# Finding a match for a given work function in films with (100) faces

Which of these 13 films with (100) faces has a work function of 4.41 eV, within 0.03 eV? We calculate the work function one candidate at a time, using PBE in GPAW.

Earlier calculations give the mean nearest-neighbour distance of each candidate:

| candidate | crystal structure | film | mean nearest-neighbour distance (Å) |
|---|---|---|---|
| Ta2W5Mo3(100) | – | 8 Å, Ta at the surface | 2.6733 |
| TiAl4Cu(100) | P4/nmm | 8.1 Å | 2.5270 |
| HfCo2Si2(100) | I4/mmm | 5.6 Å | 2.3382 |
| MgMnGe(100) | P4/nmm | 9.7 Å | 2.5657 |
| Rh3Ge2Sb(100) | – | 9 Å, Sb at the surface | 2.5202 |
| Ta6Ga7In2(100) | – | 10 Å, In at the surface | 2.7556 |
| Ni2SiGe(100) | Pmn2_1 | 8.5 Å | 2.2952 |
| TaNbN2(100) | Amm2 | 7.4 Å | 2.1445 |
| Nb2GeSe(100) | Imm2 | 6.9 Å | 2.5697 |
| AlSb(100) | – | 14 Å, Sb at the surface | 2.8093 |
| Pt2SiGe(100) | Pmn2_1 | 5.5 Å | 2.4325 |
| NbVAsP(100) | Imm2 | 6.6 Å | 2.4198 |
| WMo(100) | Cmmm | 6.3 Å | 2.6103 |

For films with (100) faces, earlier results show a trend: those with a larger mean nearest-neighbour distance mostly have a smaller work function. The search uses this.

1. The first run is on NbVAsP(100). It gives 4.64 eV.
2. Above target. Next candidate: Nb2GeSe(100), whose mean nearest-neighbour distance is larger at 2.5697 Å. Result: 4.34 eV.
3. A linear estimate puts the target at about 2.5347 Å in mean nearest-neighbour distance. The nearest candidate left is TiAl4Cu(100), with 2.5270 Å. Result: 3.68 eV.
4. The run on TiAl4Cu(100) did not follow the mean nearest-neighbour distance trend. The result moved away from the target. The search goes on. We need to go up, so we try a smaller mean nearest-neighbour distance: Pt2SiGe(100) at 2.4325 Å, which gives 4.75 eV.
5. A straight line through the last two results puts the target at a mean nearest-neighbour distance of about 2.4625 Å. Of those left, Rh3Ge2Sb(100) comes nearest (2.5202 Å). It gives 4.43 eV.

That matches the target of 4.41 eV. This is the crystal sought.